# A search among crystals of space group I4/mmm that contain nitrogen for a chosen volume per atom

Among 11 crystals of space group I4/mmm that contain nitrogen, which one has a volume per atom of 6.764 Å³ to within 0.500 Å³? We calculate the volume per atom with PBE in the unnamed plane-wave code, taking one candidate at a time. As a guide, the following table lists the known mean atomic mass of each candidate.

| candidate | mean atomic mass (u) |
|---|---|
| Zn2Sn5N | 92.3 |
| Al2B3N5 | 15.6 |
| GaIn3Sb2N2 | 85.7 |
| YAl3N4 | 28.2 |
| Ta3AlN4 | 78.2 |
| Zr2AlN3 | 41.9 |
| La2WN4 | 74.0 |
| Hf2TaN4 | 84.9 |
| Y3N | 70.2 |
| La3N2 | 88.9 |
| W2N | 127.2 |

The search is guided by a trend seen in earlier results for crystals of space group I4/mmm that contain nitrogen, namely that those with a higher mean atomic mass mostly also have a larger volume per atom.

The search opens with Zn2Sn5N, which gives 23.924 Å³. Too high. Following the rule of thumb, we move to a lower mean atomic mass and calculate Al2B3N5 (15.6 u), which gives 6.872 Å³. With this value inside the tolerance, the search is complete after two runs, and this crystal is the one sought.